The question for ZnSn3O4 (P4mm) is at which pressure its minimum direct gap reaches 1.376 eV, within 0.010 eV. We answer it with LDA calculations in Quantum ESPRESSO. Before these calculations, the structures had already been relaxed with r2SCAN+rVV10. The setup allows runs at 0, 1.5, 3, 4.5 and 6 GPa only, and nothing in between.

A first run at 0 GPa yields 1.665 eV. The first run already used the setting at the end of the range, and its value came out too high. Only settings on one side remain, so the next run used 1.5 GPa, which gave 1.567 eV.

A straight line through the last two runs reaches the target at about 4.4 GPa. The nearest setting available is 4.5 GPa, and it gives 1.423 eV. A linear estimate from the two most recent runs gives about 5.5 GPa. The nearest available setting is 6 GPa, which yields 1.375 eV. This result is inside the tolerance, so the search is complete.